On the biaxial strain in the (001) plane needed for a given density in TiN (rock salt)

Which biaxial strain in the (001) plane gives TiN (rock salt) a density of 5.264 g/cm³, within 0.010 g/cm³, is determined here by calculations with SevenNet-l3i5 in SevenNet. Runs could be performed at 0, +1.2, +2.4 and +3.6 % and at no other settings.

The first run, at 0 %, gives 5.350 g/cm³. Here the value was too high, and stretching a crystal usually lowers its density. The next setting chosen on that basis was +2.4 %, giving 5.184 g/cm³. Drawing a straight line through the last two results puts the target near +1.2 %, so the next run is at +1.2 %, the closest setting available. It gives 5.268 g/cm³. That result is within the tolerance, and no further runs were needed.